Which of these 12 crystals of space group Amm2 that contain oxygen has a mean nearest-neighbour distance of 1.915 Å, within 0.010 Å? We calculate the mean nearest-neighbour distance one candidate at a time, using PBE+D3(BJ) in VASP.

The search starts from the known mean atomic mass of each crystal, listed here.

| candidate | mean atomic mass (u) |
|---|---|
| Bi4BrCl3O4 | 90.51 |
| Cu3AgO8 | 35.54 |
| Li3AgO8 | 21.39 |
| MgCuO2 | 29.96 |
| AgAu3O8 | 68.90 |
| MgZnGe4O10 | 33.76 |
| ZnSn3O4 | 60.69 |
| ZrGePb2O6 | 67.42 |
| Cu3AuO8 | 42.97 |
| Sn3PbO4 | 78.42 |
| Zn5CdO6 | 44.61 |
| ZrHfSi2O8 | 37.82 |

Earlier results on crystals of space group Amm2 that contain oxygen are used here. In that group, the mean nearest-neighbour distance is mostly larger where the mean atomic mass is higher. The first run is on ZnSn3O4. It gives 2.114 Å. The result is above target. We move to a lower mean atomic mass and pick ZrHfSi2O8 (37.82 u). Result: 1.865 Å. Linear estimate from the last two results: mean atomic mass near 42.41 u. Closest remaining candidate: Cu3AuO8, at 42.97 u. Result: 1.916 Å. This crystal fits the target 1.915 Å. The search ends here, after three runs.